At which pressure does the volume per atom of La2WS6 (R-3) reach 21.61 Å³, within 0.10 Å³? This is answered with PBE calculations in GPAW. Runs are available only at 0, 1.5, 3 and 4.5 GPa.

The first run, at 3 GPa, gives 21.30 Å³.

Current result: too low. Because pressure lowers the volume per atom, the search moves to 1.5 GPa. Result: 21.81 Å³.

Settings 1.5 GPa and 3 GPa are neighbours, and the target 21.61 Å³ falls between their results. Both lie outside the tolerance, so no setting is accepted. 1.5 GPa comes closest, with 21.81 Å³. By linear interpolation the target corresponds to roughly 2.1 GPa.